Calculations with the unnamed code at the PBEsol level were used to find the pressure for which the mean nearest-neighbour distance of Ga2In3As2P3 (R3m) lies within 0.002 Å of 2.455 Å. Only a fixed set of settings could be run, namely 0, 1, 2, 3 and 4 GPa.

A first run at 0 GPa resulted in 2.488 Å. It is known that pressure usually brings the atoms closer together. Because the current value was too high, this pointed to 1 GPa as the next setting, and the run there gave 2.477 Å.

The last two runs, joined by a straight line, point to about 3.0 GPa. I therefore calculated at 3 GPa and obtained 2.455 Å. Since this value lies within the tolerance, no further runs were needed, and the search took three runs in total.

For reference, every run mentioned in this article appears in the table below, in the sequence in which it was made.

| pressure (GPa) | mean nearest-neighbour distance (Å) |
|---|---|
| 0 | 2.488 |
| 1 | 2.477 |
| 3 | 2.455 |